# A crystal with the wanted volume per atom among crystals that contain indium

Goal: find a crystal among 12 crystals that contain indium with a volume per atom of 19.2 Å³ ± 0.8 Å³. Each candidate gets its own WC run in GPAW. The candidates, with their mean atomic mass, which is known already:

```
candidate            mean atomic mass (u)
In2CdTe4 (I-4)                     121.78
GaIn2Sb3 (P3m1)                    110.77
ScGa2InO6 (P-3m1)                   39.52
InB3P4 (P-43m)                      33.89
GaInSb2 (R3m)                      107.02
In2AgAuS4 (I-4)                     82.84
ScInN2 (P3m1)                       46.95
InSiCN (P3m1)                       42.23
Ti2InW (P4/mmm)                     98.60
Al2Ga3InN6 (P-4m2)                  38.50
LiInS (P4/mmm)                      51.27
Al2InSi3C3N3 (P31m)                 27.59
```

Guide for the choice: in earlier results for crystals that contain indium, those with a higher mean atomic mass mostly also have a larger volume per atom.

Starting with LiInS, the calculated volume per atom is 21.4 Å³.

That's too high, so next is a crystal with a lower mean atomic mass: InSiCN, at 42.23 u. It gives 12.5 Å³.

A linear estimate from the two most recent results suggests a mean atomic mass of approximately 49.04 u. The nearest remaining candidate is ScInN2, with 46.95 u, which yields 14.7 Å³.

Nothing found after three runs. The goal was 19.2 Å³, and the results point to a mean atomic mass somewhere between 46.95 u and 51.27 u. No candidate left to try sits in that range. The nearest value came from LiInS, with 21.4 Å³.